The task: find the biaxial strain in the (11-20) plane at which In2AsN (R3m) has a volume per atom of 21.698 Å³, to within 0.010 Å³. Each run is a SevenNet-l3i5 calculation in SevenNet. Only the settings -0.5, 0, +0.5 and +1 % are available for runs.

We start at 0 % and get 21.795 Å³. So far the result is too high. We know that stretching a crystal usually gives it more volume, so we move to -0.5 % and get 21.696 Å³.

The result is within the tolerance, so no more runs are needed. The search took two runs. An interpolation between the runs puts exactly 21.698 Å³ at about -0.490 %.